The aim was to find which of 10 crystals with the Heusler structure had a Fermi velocity of 7.915 ×10⁵ m/s, within 0.200 ×10⁵ m/s. The Fermi velocity was calculated with optB88-vdW in CP2K for one candidate at a time. The atomic positions and cell shapes were taken from an earlier relaxation with PBEsol. The table below gives the known mean atomic mass of each candidate.

```
candidate	mean atomic mass (u)
LiAl2Ir	63.3
TiNbRu2	85.7
TiNbMo2	83.2
TiNbAl2	48.7
TiZnPd2	81.5
TiAgPd2	92.1
LiGa2Ir	84.7
LiAl2Pd	41.8
TiPd2Ir	113.2
TiHgPd2	115.3
```

The choice of candidates was guided by earlier results for crystals with the Heusler structure, in which the Fermi velocity was mostly lower where the mean atomic mass was higher.

Starting with TiPd2Ir, the calculation gave 2.868 ×10⁵ m/s. As the value fell short of the target, the next candidate was LiAl2Ir, whose mean atomic mass was lower at 63.3 u. The result was 7.776 ×10⁵ m/s. This result identified the crystal that had been sought, after two runs.